### A search for a set maximum zone-centre phonon frequency without LO shift across crystals that contain chlorine

The task is to find which of 10 crystals that contain chlorine has a maximum zone-centre phonon frequency without LO shift of 89 cm⁻¹, within 10 cm⁻¹. We calculate the maximum zone-centre phonon frequency without LO shift one candidate at a time with PBE in the unnamed code. Earlier calculations give the volume per atom of each candidate, as listed below.

| candidate | structure | volume per atom (Å³) |
|---|---|---|
| KCl | rock salt | 32.49 |
| Au4N3Cl3 | C2 | 19.59 |
| LiAgCl2 | Pmn2_1 | 24.15 |
| CsCl | rock salt | 44.31 |
| La2BiClF2 | P4mm | 23.23 |
| SrCl2 | fluorite | 29.09 |
| Mg2BrCl3 | P-6m2 | 27.56 |
| AgCl | rock salt | 22.09 |
| RbCl | rock salt | 37.58 |
| CuAg3Cl4 | R-3m | 20.69 |

The choice draws on earlier results for crystals that contain chlorine: where the volume per atom is larger, the maximum zone-centre phonon frequency without LO shift is mostly lower. Starting with KCl, we obtain 125 cm⁻¹. To bring the value down, we pick a crystal with a larger volume per atom, RbCl at 37.58 Å³. It gives 102 cm⁻¹. Above target. Next comes CsCl, with a larger volume per atom (44.31 Å³), and the result is 87 cm⁻¹. This crystal meets the target of 89 cm⁻¹, so the search ends after three runs.